A screen of crystals that contain fluorine by band gap

Among 15 crystals that contain fluorine, we look for one with a band gap of 6.6 eV, within 0.3 eV, calculating each candidate separately with LDA in GPAW. All geometries had been relaxed with PBEsol prior to the calculations reported here.

Each candidate is listed here with its mean atomic mass, which needs no new calculation.

```
candidate          structure  mean atomic mass (u)
Na8Tl2Br2Cl3F5            Pm                  47.7
HfGaP2F                P-6m2                  65.8
SrHF            half-Heusler                  35.9
LiYF4                 I4_1/a                  28.6
Rb2LiRhF6              P-3m1                  39.5
RbMg2TlF6             P4/mmm                  45.2
ScF3               ReO3 type                  25.5
AgBiF4                Pmn2_1                  65.5
Mg2NF               I4_1/amd                  20.4
CaLiAlF6                P312                  20.9
MgF2                  rutile                  20.8
MnFeF4                  Cmmm                  31.1
SrMnF6                  R-3m                  32.1
BaCdAsF               P4/nmm                  85.9
ZrHfGa2P4F2             Imm2                  57.1
```

Earlier results for crystals that contain fluorine show that those with a higher mean atomic mass mostly have a smaller band gap. This guides the choice of candidates. First in line is ZrHfGa2P4F2, with a calculated value of 0.0 eV. Since the value is too low, we turn to MgF2, with a lower mean atomic mass of 20.8 u. The result is 6.8 eV. This is the crystal that was sought, and no further candidates need to be checked.